Finding the strain along [0001] under uniaxial stress that gives LaYAl2O6 (R32) a chosen density

Which strain along [0001] under uniaxial stress gives LaYAl2O6 (R32) a density of 5.707 g/cm³, within 0.007 g/cm³? To find out, we calculate the density with MACE-MPA-0 in MACE at several settings. We can carry out runs at -1.2, 0, +1.2 and +2.4 % and at no other settings.

We begin at 0 % and obtain 5.799 g/cm³. So far the value is too high. Physics gives a clear hint here: stretching a crystal usually lowers its density. Following that hint, we move to +1.2 % and obtain 5.755 g/cm³. Drawing a straight line through the last two results, we expect the target at roughly +2.5 %. We run at +2.4 %, the closest available setting, and obtain 5.712 g/cm³. That is close enough to the target of 5.707 g/cm³, so we stop.